# A target band gap among crystals of space group Pmn2_1 that contain sulfur

Using Quantum ESPRESSO 7.5 at the PBE level, we looked for a crystal among 12 crystals of space group Pmn2_1 that contain sulfur whose band gap is 0.722 eV, within 0.070 eV, one calculation at a time. For each candidate, the formation energy from earlier calculations is as follows:

| candidate | formation energy (eV/atom) |
|---|---|
| Co2W2CS | 0.1640 |
| MnCdS2 | −0.6013 |
| Sn2SeS | −0.4399 |
| Al2SeS | −0.7393 |
| CuSeS | −0.0826 |
| Li2ZnSnS4 | −0.9093 |
| TaVS5 | −0.6260 |
| CdPbS2 | −0.5263 |
| CoSbS | −0.3362 |
| Ca2SeSO6 | −1.9882 |
| TaNbS5 | −0.7173 |
| NaBiSeS | −0.5806 |

Earlier results for crystals of space group Pmn2_1 that contain sulfur suggest that the band gap is mostly smaller where the formation energy is higher, and the search uses this as a guide.

First up is TaNbS5: its band gap comes out at 0.958 eV.

The result is above the target, so we moved to MnCdS2, whose formation energy is higher at −0.6013 eV/atom. It gives 0.473 eV.

Since the value falls short, we chose TaVS5, with a lower formation energy of −0.6260 eV/atom, and obtained 0.738 eV.

That identifies the crystal sought, and no further candidates are needed.